**Finding the pressure that gives LaFeBi2O6 (R3) a chosen mean nearest-neighbour distance**

Calculations with r2SCAN in VASP 6.6.1 are used to find the pressure at which the mean nearest-neighbour distance of LaFeBi2O6 (R3) comes to 2.071 Å, within 0.003 Å. Only the settings 0, 5, 10, 15 and 20 GPa are available for runs.

Starting at 0 GPa, the calculation gives 2.138 Å. Here the value is too high, and pressure usually brings the atoms closer together. This points to 10 GPa as the next setting, which yields 2.103 Å.

Drawing a straight line through the two latest points puts the target at roughly 19.1 GPa. At 20 GPa, the nearest available setting, the result is 2.070 Å. This is within the tolerance of the target, so the search ends after three runs.